Which of 12 crystals that contain aluminium has a minimum direct gap of 1.3 eV, within 0.2 eV? To answer this, the minimum direct gap is calculated candidate by candidate at the PBE level using CP2K.

The candidates are listed below together with their mean nearest-neighbour distance, as obtained in earlier calculations.

```
candidate           mean nearest-neighbour distance (Å)
Al2O3 (C2/m)                                       1.80
AlGa2In3N6 (P31m)                                  1.99
YAlO3 (R-3)                                        1.99
ScAl2N3 (P6_3mc)                                   1.93
AlGaCu2S4 (P-3m1)                                  2.23
Al3Sb2P (P3m1)                                     2.54
LuAlO3 (R3c)                                       1.96
AlB5N6 (P3m1)                                      1.58
AlAgSeS (Cc)                                       2.39
LuYAl2O6 (P-3m1)                                   1.94
MgZnAl4Te8 (F-43m)                                 2.77
AlGa2As3 (Imm2)                                    2.49
```

In the case of crystals that contain aluminium, earlier work shows that a larger mean nearest-neighbour distance is largely associated with a smaller minimum direct gap, and the search is steered accordingly.

1. The search starts with MgZnAl4Te8, yielding 0.7 eV.
2. Since the result lies below the target, the next candidate should have a smaller mean nearest-neighbour distance. The choice is Al3Sb2P (2.54 Å), giving 0.2 eV.
3. The result for Al3Sb2P moved away from the target, contrary to the rule of thumb, indicating that the mean nearest-neighbour distance alone does not determine the outcome. The search therefore continues. Since the result lies below the target, the next candidate should have a smaller mean nearest-neighbour distance. The choice is AlAgSeS (2.39 Å), giving 1.4 eV.

Agreement with 1.3 eV is achieved within the tolerance, identifying this crystal as the one sought.